Below, the share of Ni replaced by Pt is varied for Al6Co2Ni3Cu (Pmm2) until its density lies within 0.2 g/cm³ of 8.7 g/cm³. The calculations were done in VASP with PBEsol. Calculations are available only at the following settings: 0, 33.3, 66.7 and 100 %.

We start at 0 %, which gives 6.1 g/cm³.
The first run was made at an extreme setting, and the result was below the target. Only one side of the range is left to try. With 66.7 % the value is 8.6 g/cm³.
The target is reached at 66.7 %, where the value is 8.6 g/cm³. That took two runs altogether.